Starting from 11 crystals of space group R3 that contain platinum, candidates were calculated one by one with MACE-MPA-0 in MACE to find one with a Young's modulus of 69 GPa, within 7 GPa. The table below lists the formation energy of the candidates, taken from earlier calculations.

| candidate | formation energy (eV/atom) |
|---|---|
| Pt4SbP7 | -0.5762 |
| PdPt3BiSb7 | -0.4112 |
| Al4Pt3Rh | -1.0527 |
| PdPt3Te5Se3 | -0.2977 |
| Co3PtSi4 | -0.5220 |
| Pt4SbAs7 | -0.4954 |
| In4Ni3Pt | -0.1476 |
| Al4CuPt3 | -0.8716 |
| Co6NiPtSi8 | -0.5470 |
| Pd3PtSi4 | -0.4203 |
| Al4Ni3Pt | -0.7310 |

The choice of the next candidate was guided by earlier results for crystals of space group R3 that contain platinum: in these, a higher formation energy was mostly found together with a lower Young's modulus.

The first candidate was Al4Pt3Rh, with a Young's modulus of 212 GPa. Being too high, this pointed to a crystal with a higher formation energy. The choice was Co6NiPtSi8, with -0.5470 eV/atom, and it gave 251 GPa. For Co6NiPtSi8, the value moved the wrong way despite the rule of thumb, which showed that the formation energy was not the only factor. The search was continued. Since the value was too high, PdPt3Te5Se3 was calculated next, as its formation energy of -0.2977 eV/atom was higher. The result was 69 GPa. The search ended here, since this crystal was the one being looked for.